The strain along [110] under uniaxial stress required for a target uniaxial stress in InTe (rock salt)

A series of LDA calculations with SIESTA 5.4.2 was used to identify the strain along [110] under uniaxial stress at which the uniaxial stress of InTe (rock salt) comes to -1.1 GPa, within 0.1 GPa. Calculations are available only at the following settings: -2, -1, +1 and +2 %.

The search started at -1 % with a result of -0.5 GPa.

Because more stretching needs more tensile stress, a value that is too high indicates on which side the target lies. The next run was therefore made at -2 % and yielded -1.1 GPa.

With the target of -1.1 GPa reproduced within the tolerance, the search is complete.